The question is which thickness of a hydrogen-capped film with (10-10) faces gives GeC (wurtzite) an electron affinity of 1.846 eV, allowing 0.005 eV. It is settled by PBE calculations in Quantum ESPRESSO. The data cover the settings 8.4, 11.3, 14.1 and 16.9 Å and no others.

Starting at 11.3 Å yields 1.792 eV.

Too low, and with only one point the trend is unknown. A run at 14.1 Å gives 1.826 eV.

The last step went the right way but not far enough, so the next run goes further, to 16.9 Å. It gives 1.843 eV.

With that, the result lies within the tolerance, and the search stops after three runs.

All runs are collected in the following table, in the order carried out.

| thickness (Å) | electron affinity (eV) |
|---|---|
| 11.3 | 1.792 |
| 14.1 | 1.826 |
| 16.9 | 1.843 |